Screening crystals of space group Pmm2 for a specified longitudinal speed of sound

This entry documents a search among 10 crystals of space group Pmm2 for a longitudinal speed of sound of 3.9 km/s (tolerance 0.1 km/s), evaluating candidates individually with PET-OMat-S in UPET 0.3.1. The mean atomic mass of each candidate is already known and is listed below.

```
candidate    mean atomic mass (u)
Sc2HfNbAg4                   99.1
Zr2HfTiN4                    58.1
MnCo2Ni4Pd                   64.2
TiWSiC                       68.0
Nb5VCoRh                     84.7
AlGaIn2Sb4                  101.7
Hg4SeS3                     122.2
Mn2Co2Ni3Pd                  63.8
ZnFeNiAg                     71.9
Ni6MoSn                      70.9
```

Among crystals of space group Pmm2, a higher mean atomic mass has mostly gone with a lower longitudinal speed of sound in earlier results, and the search uses this as a guide.

The first calculation, for ZnFeNiAg, yields 4.5 km/s.

To bring the result down, a crystal with a higher mean atomic mass is chosen, namely Nb5VCoRh at 84.7 u, and it yields 6.0 km/s.

For Nb5VCoRh, the value departed from the target against expectation, which indicates that the mean atomic mass is not the only relevant factor. As the result exceeds the target, the next candidate should have a higher mean atomic mass. AlGaIn2Sb4, with 101.7 u, yields 3.7 km/s.

On a straight line through the last two points, the target corresponds to a mean atomic mass of approximately 100.2 u. The nearest remaining crystal, Sc2HfNbAg4 (99.1 u), gives 3.9 km/s.

This crystal is the one that was sought, and the search ends here.